At which strain along [100] under uniaxial stress does the volume per atom of TiTa2C3 (C2/m) reach 10.83 Å³, within 0.01 Å³? I answer this with CHGNet 0.3.0 calculations in the chgnet package. Available settings: -4.5, -3, -1.5 and 0 %. Calculations at other settings are not possible.

I start at -3 % and obtain 10.87 Å³. Result so far: too high. It is known that stretching a crystal usually gives it more volume, which points to -4.5 %. That run gives 10.83 Å³. The value is close enough to 10.83 Å³, so I end the search after two runs.